## Tuning the density of Al2Cu (antifluorite) by pressure

The task is to find the pressure that brings the density of Al2Cu (antifluorite) to 4.68 g/cm³ within 0.06 g/cm³. To this end, calculations were performed with PBE+D3 in VASP 6.6.1. The runs are restricted to 0, 5, 10 and 20 GPa, and no other settings are available.

The initial run was made at 0 GPa and produced 4.17 g/cm³. It is established that pressure raises the density. Given that the value so far is too low, the next setting to examine is 10 GPa, and its result is 4.53 g/cm³. As the last step did not go far enough, though in the right direction, the next setting was 20 GPa. It produced 4.81 g/cm³. Between the neighbouring settings 10 GPa and 20 GPa the result passes the target of 4.68 g/cm³, yet neither setting lies within the tolerance. The nearest result is that of 20 GPa, namely 4.81 g/cm³. Interpolating linearly, the target would be reached at roughly 15.4 GPa.